## The density across crystals of space group Cmmm and how to hit a target

Using the unnamed code with r2SCAN, we calculate the density of 13 crystals of space group Cmmm one at a time until one comes within 0.30 g/cm³ of 7.65 g/cm³. For guidance, the table below gives the known mean atomic mass of every candidate.

| candidate | mean atomic mass (u) |
|---|---|
| Ta3VC4 | 80.23 |
| Zr2TiSiO8 | 32.20 |
| NbW7 | 172.47 |
| ZrTa3C4 | 85.26 |
| NaLaHf2O6 | 61.49 |
| W2Si3Ge | 87.43 |
| MgZnO2 | 30.42 |
| Al3RhRu2 | 64.33 |
| BaCaZr2O6 | 45.59 |
| GaIn3P4 | 67.26 |
| Zr4CN3 | 52.37 |
| Ge3Sn | 84.15 |
| ZrSn2Pb3O9 | 72.95 |

Looking at earlier results for crystals of space group Cmmm, a higher mean atomic mass usually comes with a higher density. The search makes use of this. Our first calculation, for ZrTa3C4, yields 12.29 g/cm³. That is too high, so we turn to a crystal with a lower mean atomic mass: BaCaZr2O6, whose mean atomic mass is 45.59 u. It gives 5.35 g/cm³. From a linear estimate based on the last two results, the target lies at a mean atomic mass of about 58.74 u. Among those left, NaLaHf2O6 is nearest (61.49 u) and gives 7.62 g/cm³. That makes it the crystal the search was after, and it ends after three runs.